Matching a wanted mean nearest-neighbour distance in Na2O (antifluorite) by changing the strain along [001] under uniaxial stress

At what strain along [001] under uniaxial stress does Na2O (antifluorite) reach a mean nearest-neighbour distance of 2.3654 Å, to within 0.0010 Å? I run LAK calculations in VASP to answer that. The available runs cover -3, -2, -1 and 0 %, with nothing in between.

The first result, at -3 %, is 2.3585 Å. So far the value comes out too low. I choose -1 % next because stretching a crystal usually moves its atoms apart, and it gives 2.3726 Å. Going by a straight line through the last two points, the target lies at about -2.0 %. So I take -2 %, the nearest setting, which gives 2.3656 Å. That is within the tolerance, and the search stops here.